Matching a target formation energy across crystals that contain nitrogen

Among 10 crystals that contain nitrogen, we look for a formation energy of −0.335 eV/atom, within 0.080 eV/atom. One candidate at a time, PET-OMAD-S calculations in UPET 0.3.1 give the formation energy. Previous calculations supply the volume per atom for all candidates. We list them here.

```json
[
  {"candidate": "ZrV2N3", "structure": "P-3m1", "volume per atom (Å³)": 9.5},
  {"candidate": "WMoN", "structure": "R3m", "volume per atom (Å³)": 11.7},
  {"candidate": "Hf2NbN3", "structure": "Cmmm", "volume per atom (Å³)": 11.1},
  {"candidate": "MgAgN", "structure": "Pnma", "volume per atom (Å³)": 13.0},
  {"candidate": "HfTi3N4", "structure": "C2/m", "volume per atom (Å³)": 9.9},
  {"candidate": "ZrTi6N7", "structure": "R-3m", "volume per atom (Å³)": 9.6},
  {"candidate": "Ta2Nb2CN3", "structure": "I4/mmm", "volume per atom (Å³)": 10.6},
  {"candidate": "Zr2Hf3N5", "structure": "Immm", "volume per atom (Å³)": 11.5},
  {"candidate": "GeSn2N4", "structure": "P2_1/m", "volume per atom (Å³)": 15.2},
  {"candidate": "TaNbN2", "structure": "C2", "volume per atom (Å³)": 10.7}
]
```

For crystals that contain nitrogen, earlier results link a larger volume per atom to a higher formation energy in most cases, and we pick candidates accordingly. First comes TaNbN2, with a result of −1.294 eV/atom. We need a higher result, so we take MgAgN, with a larger volume per atom of 13.0 Å³. The calculation gives −0.028 eV/atom. Since the value is too high, we try WMoN, which has a smaller volume per atom (11.7 Å³). It gives −0.387 eV/atom. This crystal matches the target of −0.335 eV/atom, and the search ends.